Search over pressure for a target mean nearest-neighbour distance in CoNiB (Fmmm)

Task: find the pressure at which the mean nearest-neighbour distance of CoNiB (Fmmm) reaches 2.078 Å, within 0.002 Å. Calculations use PBEsol in VASP. No settings other than 0, 4, 8 and 16 GPa can be run.

A first run at 0 GPa gives a value of 2.097 Å. The result so far is too high, and pressure usually brings the atoms closer together. On that basis the search continues with 4 GPa, which returns 2.088 Å. The last two runs, joined by a straight line, point to roughly 8.4 GPa. Run at 8 GPa: 2.079 Å. The search ends here, since the result is close enough to the target. Total: three runs.

Below is the complete list of runs, in the order in which they were performed.

<table>
<tr><th>pressure (GPa)</th><th>mean nearest-neighbour distance (Å)</th></tr>
<tr><td>0</td><td>2.097</td></tr>
<tr><td>4</td><td>2.088</td></tr>
<tr><td>8</td><td>2.079</td></tr>
</table>